I wanted to know at which biaxial strain in the (0001) plane the minimum direct gap of SrZrN2 (R-3m) would come to 0.681 eV, within 0.006 eV. This was worked out with PBE calculations in Quantum ESPRESSO 7.5. Runs were possible only at the settings -2.4, -1.6, -0.8 and 0 %, so the calculations were limited to these values.

The first setting tried was 0 %, and the result was 0.797 eV. With the first result too high at the outermost setting, only one direction was left to search. I then ran -1.6 %, and it gave 0.751 eV. Since the last step moved toward the target without reaching it, the next run was made further on, at -2.4 %, and gave 0.683 eV. This result was close enough to the target of 0.681 eV, and the search was stopped after three runs.